Using VASP with r2SCAN+rVV10, I determine at which biaxial strain in the (0001) plane the strain normal to the plane of PtIrO4 (P-3m1) is 2.15 %, to within 0.20 %. I can run the calculations only at the following settings: -1.6, -0.8, +0.8 and +1.6 %.

I start at -0.8 %. The result is 1.04 %.

The last run left the value too low. Given that a crystal that is stretched in a plane usually gets thinner across it, the next setting should be -1.6 %. With it I get 2.12 %. With this the target is met, and I close the search after two runs.